A target electron affinity among films that contain silver

This search runs through 10 films that contain silver, one calculation at a time, until one has an electron affinity of 4.21 eV, within 0.06 eV. All calculations use r2SCAN in the unnamed code. The atomic positions and cell shapes come from an earlier relaxation with PBEsol, a different method from the one used for the values themselves. For each of the candidates, the band gap is known from previous calculations:

| candidate | crystal structure | film | band gap (eV) |
|---|---|---|---|
| LiTa2AgTe6(010) | C2/m | 7.3 Å | 0.2 |
| In2CuAgS4(100) | I-4 | 8.4 Å | 1.0 |
| Ag2O(111) | Pn-3m | 10.9 Å | 0.6 |
| InAgSe2(100) | P4/nmm | 7.9 Å | 0.2 |
| Na2Ag3Cl5(010) | C2/m | 7.9 Å | 2.5 |
| AlGaAg2As2I2(100) | C2 | 9.2 Å | 0.9 |
| In2AgAuO4(11-20) | P-6m2 | 4.9 Å | 0.3 |
| CsAg3S2(100) | C2/m | 14.6 Å | 0.8 |
| In2Ag3BiO6(010) | C2/m | 10.2 Å | 1.8 |
| AlAgS2(11-20) | P3m1 | 12.2 Å | 2.0 |

Previous results for films that contain silver point to a pattern. Those with a larger band gap tend to have a smaller electron affinity, and this pattern steers the search.

The calculation for LiTa2AgTe6(010), the first candidate, gives 4.87 eV. This is too high, so the next candidate should have a larger band gap: In2CuAgS4(100), with 1.0 eV. It gives 4.18 eV. This result is within the tolerance, and so this crystal is the answer to the search.